## Tuning the mean nearest-neighbour distance of Ca4BiPO (I4mm) through the biaxial strain in the (100) plane

The mean nearest-neighbour distance of Ca4BiPO (I4mm) should come to 2.6023 Å, within 0.0009 Å. The question is which biaxial strain in the (100) plane achieves this, and PBE calculations in VASP settle it. Runs were possible at a fixed set of values, namely -0.5, 0, +0.5 and +1 %.

The first run, at +0.5 %, gives 2.6083 Å.
The value stands too high at this point. Because stretching a crystal usually moves its atoms apart, the right move is clear. The search goes to −0.5 %. There it finds 2.5966 Å.
The last two runs define a straight line. It hits the target at roughly −0.01 %. At 0 %, the nearest setting, the value is 2.6024 Å.
That counts as a match for 2.6023 Å. The search stops after three runs.